**Which biaxial strain in the (0001) plane gives NbN (NiAs type) the wanted product of resistivity and mean free path**

Goal: a product of resistivity and mean free path of 18.37 ×10⁻¹⁶ Ω m² for NbN (NiAs type), within 0.20 ×10⁻¹⁶ Ω m², by choice of biaxial strain in the (0001) plane. The runs are done with PBEsol in the unnamed code. The choice of settings is limited to -1, 0, +1 and +2 %.

A first run at 0 % returns 20.55 ×10⁻¹⁶ Ω m². Since the value is too high and the direction is unknown, we try +1 %. This gives 19.54 ×10⁻¹⁶ Ω m². Fitting a straight line to the last two results puts the target near +2.2 %. The run at +2 %, the nearest setting, gives 18.46 ×10⁻¹⁶ Ω m². The result lies within the tolerance, and the target of 18.37 ×10⁻¹⁶ Ω m² is met after three runs.